Calculations with PBEsol in Quantum ESPRESSO were used to find the pressure giving ZrHfTi2O8 (Pmm2) a lattice parameter a of 3.439 Å, within 0.001 Å. The set of settings was fixed in advance at 0, 2.5, 5 and 7.5 GPa, so runs could be made at these values only.

The search began at 0 GPa, which gave 3.456 Å.
With the value so far too high, the search moved to the side indicated by the physics, because pressure usually shortens the lattice parameters. The run at 2.5 GPa gave 3.447 Å.
From the last two runs, a linear estimate pointed to about 4.7 GPa. At 5 GPa, the nearest setting available, the result was 3.439 Å.
That met the target of 3.439 Å within the tolerance, so the search stopped.